To find the biaxial strain in the (0001) plane that gives ZnCdTe2 (P3m1) a mean nearest-neighbour distance of 2.664 Å (within 0.003 Å), we ran a series of PET-OMAD-S calculations in UPET. For this question, the choice is limited to -3, -1.5, 0, +1.5 and +3 %, since those are the only settings at which runs are possible.

We start at 0 %. This gives 2.682 Å. The current value is too high, and stretching a crystal usually moves its atoms apart. This points to -1.5 % as the next setting. The run gives 2.669 Å. We moved toward the target but did not reach it, so we continue to -3 %. The result is 2.656 Å. Neither -3 % nor -1.5 % gives a result within the tolerance, although the target of 2.664 Å falls between them and no setting lies in between. The nearer one is -1.5 %, with 2.669 Å. Linear interpolation suggests the target would be reached at about -2.1 %.